## Screening of crystals of three elements for minimum direct gap

The task is to identify which of 12 crystals of three elements has a minimum direct gap of 2.893 eV, within 0.200 eV. The minimum direct gap is calculated for one candidate at a time with r2SCAN in GPAW. The geometries were taken from an earlier relaxation with PBE. The mean atomic masses of the candidates are known beforehand and are tabulated below.

| candidate | structure | mean atomic mass (u) |
|---|---|---|
| HgZnTe2 | P-4m2 | 130 |
| GeSn3O8 | C2/m | 46 |
| HfSnO4 | Cmmm | 60 |
| Li2ICl | R-3m | 44 |
| MgSiO3 | C2/c | 20 |
| LiBS2 | R3m | 20 |
| HfSiO4 | P-4m2 | 45 |
| Rb2ZrF6 | P-3m1 | 42 |
| ZrGe3O8 | C222 | 36 |
| HfSiO4 | Cmmm | 45 |
| AlInSe3 | R32 | 76 |
| AlGaO3 | R-3 | 29 |

For crystals of three elements, earlier results indicate that the minimum direct gap is mostly smaller where the mean atomic mass is higher. This trend is used to select the next candidate. A first calculation, for AlGaO3, gives 4.586 eV. To lower the result, the next crystal has a higher mean atomic mass: HfSnO4, at 60 u. Its calculation gives 2.817 eV. The target is met by HfSnO4, at 2.817 eV. In total, two runs were required.